Search over the biaxial strain in the (0001) plane for a desired density of Zn2Cd2SeS3 (P3m1)

The target is a density of 4.70 g/cm³ for Zn2Cd2SeS3 (P3m1), to within 0.02 g/cm³. Runs with Stillinger-Weber in LAMMPS 22 Jul 2025 at different values of the biaxial strain in the (0001) plane are used to locate it. The calculations are restricted to the following settings: -3, -1.5, 0, +1.5 and +3 %.

At 0 %, the starting point, the result is 4.85 g/cm³. With the value too high, the choice of the next setting follows from the fact that stretching a crystal usually lowers its density. Accordingly, +3 % is tried next, and it yields 4.71 g/cm³. This is within the tolerance of the target, so the search ends here.